## Setting shear strain between [010] and [100] so that CsRbPdIBr5 (Imm2) has the wanted mean nearest-neighbour distance

r2SCAN calculations in VASP 6.6.1 are used to find the shear strain between [010] and [100] at which CsRbPdIBr5 (Imm2) has a mean nearest-neighbour distance of 2.8042 Å, to within 0.0004 Å. Runs are limited to 0, +1.5, +3 and +4.5 %.

First run at 0 %: 2.8068 Å.

With the first run at one end of the range and its value too high, there is only one direction left to search. +1.5 % comes next and yields 2.8039 Å.

That lies close enough to the target of 2.8042 Å, and the search stops here after two runs.

An interpolation between runs gives about +1.34 % for exactly 2.8042 Å.